This section looks for the biaxial strain in the (11-20) plane at which LaAlO3 (R-3c) has a band gap of 5.197 eV. A deviation of 0.040 eV is allowed. The calculations use HSE06@PBE in GPAW 26.7.0. The atomic positions and cells were relaxed with PBEsol beforehand. The calculations can only be done at 0, +1, +2 and +3 %.

The search begins at 0 %. Here the result is 5.952 eV.
A value above the target at the end of the range leaves only one direction open. The run with +1 % comes next and gives 5.343 eV.
The last step went the right way but not far enough. The next run is therefore at +3 %, further on. It gives 5.064 eV.
Following a straight line through the last two points, the target lies near +2.0 %. The next run is therefore at +2 %. It gives 5.183 eV.
This value is close enough to 5.197 eV. No further runs are needed.